Goal: find the pressure at which the lattice parameter a of Ru (hcp) equals 2.669 Å to within 0.002 Å. Method: PET-MAD-S 1.6 calculations in UPET 0.3.1. For this question, the set of allowed settings is fixed: 0, 2.5, 5, 7.5 and 10 GPa.

Run 1 is at 5 GPa and gives 2.686 Å. The next run uses 7.5 GPa and gives 2.678 Å. This choice follows from two facts: the value so far is too high, and pressure usually shortens the lattice parameters. The linear estimate from the last two runs is about 10.3 GPa. At 10 GPa, the nearest available setting, the result is 2.670 Å. The result meets the target of 2.669 Å within the tolerance. The search stops here.